Young's modulus among crystals that contain boron

Among 11 crystals that contain boron, one is sought whose Young's modulus equals 81.89 GPa, to within 8.00 GPa. Candidates are calculated one after another with PET-MAD-S 1.6, using UPET. For each candidate the formation energy is known from prior calculations, as set out below.

```
candidate         formation energy (eV/atom)
B4As2PN (R3m)                          -0.05
YB2C2 (P4/mbm)                         -0.59
AlB3SbP3 (Amm2)                         0.07
Mg2B (rutile)                           0.38
CaPdBN (P4/nmm)                        -1.06
GaInBSb3 (Imm2)                         0.12
AlBP2 (P3m1)                           -0.28
Al2InBAs4 (P3m1)                       -0.20
Sc2B3N5 (C2)                           -1.36
In3B5As8 (Pm)                           0.17
BP (zinc blende)                       -0.50
```

For crystals that contain boron, the Young's modulus has been found in most cases to decrease as the formation energy increases, which informs the selection of the next candidate.

The initial candidate, YB2C2, gives a value of 261.25 GPa.

This result is too high, so a crystal with a higher formation energy is taken next: In3B5As8, whose formation energy is 0.17 eV/atom. It gives 59.37 GPa.

Joining the last two results by a straight line indicates a formation energy of roughly 0.09 eV/atom for the target. The nearest remaining candidate is AlB3SbP3 (0.07 eV/atom), which gives 190.99 GPa.

Because this value is above the target, the next calculation concerns GaInBSb3, whose formation energy is higher, at 0.12 eV/atom. It returns 78.13 GPa.

The result matches the target of 81.89 GPa, so this crystal is the one sought, found after four runs.